## The share of I replaced by Br required for a target mean nearest-neighbour distance of Zn2PI (P3m1)

The mean nearest-neighbour distance of Zn2PI (P3m1) should reach 2.398 Å, within 0.002 Å. The share of I replaced by Br needed for this is found from PBEsol calculations in VASP 6.6.1. Calculations are available only at the following settings: 0, 33.3, 66.7 and 100 %.

The run at 66.7 % comes first and gives 2.367 Å.

Since the value is too low and its trend unknown, a second run is made at 0 %. It yields 2.397 Å. With this value inside the tolerance, the search is complete after two runs.